Which of the 13 crystals with the half-Heusler structure has a Debye temperature of 307 K, to within 8 K? Calculations with PBEsol in VASP answer this, taking one candidate at a time. For each candidate, the volume per atom is available from earlier calculations. The values are these:

| candidate | volume per atom (Å³) |
|---|---|
| NaZnP | 18.49 |
| HfAlCu | 17.38 |
| InNiSb | 19.75 |
| YAuSn | 24.36 |
| SrMgGe | 28.23 |
| ZrNiGe | 16.44 |
| LiHgP | 18.57 |
| LuAuSn | 23.50 |
| ZrCoAs | 16.00 |
| NaSrSb | 36.11 |
| TiPdGe | 16.98 |
| VNiP | 12.97 |
| HfPtSi | 18.33 |

Among crystals with the half-Heusler structure, a larger volume per atom has in earlier results mostly gone with a lower Debye temperature. The choice of candidates follows this rule.

The first candidate is YAuSn, with a Debye temperature of 252 K.

Too low. Next: InNiSb, with a smaller volume per atom (19.75 Å³). Result: 263 K.

The value is below the target, which calls for a smaller volume per atom. ZrNiGe, at 16.44 Å³, gives 442 K.

From a straight line through the two latest results, the volume per atom sought is about 18.94 Å³, so LiHgP, whose volume per atom of 18.57 Å³ is nearest among those remaining, is calculated next. It gives 278 K.

A straight line through the last two results puts the target at a volume per atom of about 18.19 Å³. Of the crystals left, HfPtSi comes nearest, with 18.33 Å³, and gives 307 K.

With this result the crystal matches the target of 307 K within the tolerance, and the search stops.